# Tuning the density of CuAuPd4Sn2 (Pmmm) by biaxial strain in the (001) plane

Goal: find the biaxial strain in the (001) plane at which CuAuPd4Sn2 (Pmmm) has a density of 12.451 g/cm³, within 0.020 g/cm³. We use LDA calculations in SIESTA 5.4.2. The data set covers -4.5, -3, -1.5 and 0 % and no other settings.

The first run, at 0 %, gives 12.337 g/cm³.

So far the result is too low. We know that stretching a crystal usually lowers its density. This points to -1.5 %, which gives 12.463 g/cm³.

The target is met within the tolerance. The search ends after two runs.